**Adjusting share of As replaced by P to reach a given lattice parameter c in HfNi4As2 (P4_2/mnm)**

Goal: a lattice parameter c of 3.612 Å for HfNi4As2 (P4_2/mnm), within 0.009 Å, set by share of As replaced by P. All runs are PBEsol calculations in VASP. Runs are possible only at 0, 25, 50, 75 and 100 %.

Starting at 0 % gives 3.721 Å.

The first run already used a setting at the end of the range, and its value came out too high. That leaves only the settings on one side of it, so the next run uses 50 %. It gives 3.615 Å.

That meets the target within the tolerance. The search stops here after two runs.